The goal is to find which of 9 crystals that contain nitrogen has a minimum direct gap of 2.8 eV, within 0.1 eV. The minimum direct gap is calculated with r2SCAN+D3(BJ) in VASP 6.6.1, one candidate at a time.

For each candidate, the volume per atom is already known from earlier work. The table shows these values.

| candidate | structure | volume per atom (Å³) |
|---|---|---|
| AlGaBN3 | Cm | 9.250 |
| AlB2N3 | P-3m1 | 11.048 |
| TeH4CN2 | P2_12_12 | 13.718 |
| BN | zinc blende | 5.856 |
| GaB5P3N3 | Amm2 | 13.134 |
| GaN | zinc blende | 11.340 |
| GaH2N | P3m1 | 10.163 |
| MgZnBrN | R3m | 14.740 |
| AlB4P2N3 | Cm | 12.596 |

We use a trend to guide the search. For crystals that contain nitrogen, earlier results link a larger volume per atom to a smaller minimum direct gap in most cases.

The first crystal to be calculated is GaN. It gives 2.2 eV.

The last result is below the target. So I looked for a smaller volume per atom. AlB2N3 has a volume per atom of 11.048 Å³ and gives 1.1 eV.

The result for AlB2N3 moved away from the target, against the rule of thumb. So the volume per atom is not all that counts. The search continues. Since the value is too low, the search moves to a smaller volume per atom. The next candidate is AlGaBN3, with 9.250 Å³. It gives 2.8 eV.

The result lies within the tolerance. This crystal is the answer, found after three runs.